## Locating a target electron affinity among films with (010) faces that contain selenium

Calculations with SCAN in VASP, made for one candidate at a time, are to find which of 8 films with (010) faces that contain selenium has an electron affinity of 4.43 eV, within 0.04 eV. Before these calculations, the structures were relaxed with PBEsol. From earlier calculations, the band gaps of the candidates are as follows.

| candidate | crystal structure | film | band gap (eV) |
|---|---|---|---|
| NaLiSb2Se4(010) | Cm | 11.5 Å | 0.483 |
| Ge3TeSeS(010) | Cm | 7.9 Å | 0.869 |
| Cu2GeSe3(010) | Cc | 11.8 Å | 0.257 |
| Zn3Hg2SeS4(010) | Imm2 | 4.0 Å | 1.806 |
| ZnCd2SeS2(010) | Imm2 | 6.1 Å | 2.017 |
| Sn2Pb3Te3Se2(010) | Imm2 | 12.5 Å | 0.637 |
| Bi3SbTe3Se3(010) | Cm | 8.5 Å | 0.851 |
| Mg2SeS(010) | Pmmn | 16.0 Å | 2.553 |

Previous results for films with (010) faces that contain selenium show band gap and electron affinity mostly moving in opposite directions, those with a larger band gap having a smaller electron affinity. This guides the selection.

The search starts with Mg2SeS(010), which gives 2.68 eV. The value falls short of the target, so the search moves to a smaller band gap, taking NaLiSb2Se4(010) (0.483 eV). Its result is 4.42 eV. This crystal meets the target, and the search ends after two runs.